### Si3Ge2SnC2 (Cm): setting the mean nearest-neighbour distance by changing the strain along [100] under uniaxial stress

The target is a mean nearest-neighbour distance of 2.0702 Å for Si3Ge2SnC2 (Cm), with a tolerance of 0.0009 Å. The strain along [100] under uniaxial stress is varied, and each setting is calculated with PET-OMat-S in UPET. Only the values -2, -1, 0, +1 and +2 % can be sampled in the calculations.

We start at 0 %. The result is 2.0806 Å. The value is too high at this point. We moved to -2 %, since stretching a crystal usually moves its atoms apart. The new value is 2.0696 Å. With 2.0696 Å at -2 %, the target of 2.0702 Å is met. In total, two runs were made.